Which of 12 crystals that contain manganese has an elastic constant C11 of 411.1 GPa, within 10.0 GPa? The elastic constant C11 is calculated with MACE-MPA-0 in MACE, one candidate at a time.

Below are the candidates with their mean nearest-neighbour distance, taken from earlier calculations.

```
candidate      structure  mean nearest-neighbour distance (Å)
Mn2Si5            P4/mmm                                 2.36
MnFe4Co3          P4/mmm                                 2.47
Mn4Te2SeS            R3m                                 2.60
MnCoNi6             R-3m                                 2.43
V2MnSi           Heusler                                 2.50
MnCo3Ge3Pb            R3                                 2.43
Mn3Co3Sb2As        P-62m                                 2.46
MnGaFe          P6_3/mmc                                 2.45
Mn2In8NiCu          P422                                 2.78
HfMnB              P-62m                                 2.34
Mn2TeSe              R3m                                 2.62
Ti2MnAl2FePt2      P-4m2                                 2.61
```

Earlier work on crystals that contain manganese links mean nearest-neighbour distance to elastic constant C11. A larger mean nearest-neighbour distance mostly comes with a lower elastic constant C11. The choice of candidates follows this.

The search begins with Mn2In8NiCu. The result is 89.0 GPa.

Since the result is too low, the next choice is MnCoNi6, with a smaller mean nearest-neighbour distance of 2.43 Å. The calculation gives 326.8 GPa.

The result is below the target, so we pick a crystal with a smaller mean nearest-neighbour distance. This is HfMnB, with 2.34 Å. It yields 408.9 GPa.

The result matches the target within the tolerance. The search ends with this crystal after three runs.